We search for the biaxial strain in the (001) plane that brings the in-plane stress of Mo5Ge3 (I4/mcm) to -6.659 GPa ± 0.700 GPa, using PET-MAD-S 1.6 in UPET 0.3.1. Calculations are available only at -1.6, -0.8, +0.8 and +1.6 %.

At -0.8 %, the first calculation yields -3.398 GPa.

Because more stretching needs more tensile stress, a value that is too high points to -1.6 % as the next setting. That run gives -6.973 GPa.

This is within the tolerance, so the search ends after two runs.

The interpolated setting for exactly -6.659 GPa is about -1.530 %.